## Screening crystals that contain oxygen for a given band gap

Target: a band gap of 3.71 eV, within 0.20 eV. Candidates: 13 crystals that contain oxygen. Each is calculated in turn with BLYP in VASP 6.6.1.

The table lists the mean atomic mass of all candidates, known beforehand.

```
candidate,structure,mean atomic mass (u)
Zr2HfO6,I4/mmm,51
SnSiO4,F-43m,35
Al3GaO6,R3,25
Sr2Ti2As2OF2,I4/mmm,53
Ba2MgWO6,Fm-3m,58
HfGeO4,Cmmm,53
MgO,zinc blende,20
TiSiO4,F-43m,23
BaSnO3,cubic perovskite,61
HfWO4,Cmmm,71
MgO,R-3m,20
Al3BiO6,R3,39
Ti2O3,R-3c,29
```

For crystals that contain oxygen, earlier results indicate that the band gap is mostly smaller where the mean atomic mass is higher. The search uses this to decide which candidate to try.

1. Starting with HfGeO4 gives a band gap of 1.36 eV.
2. Too low, so the search moves to a lower mean atomic mass. Ti2O3 has 29 u and gives 0.00 eV.
3. The rule of thumb fails for Ti2O3. Its result lies further from the target. Other things than the mean atomic mass matter too. Search continues. A lower mean atomic mass is called for, as the last value was too low. For MgO (zinc blende), with a mean atomic mass of 20 u, the calculation gives 3.67 eV.

This is the crystal searched for. The search ends.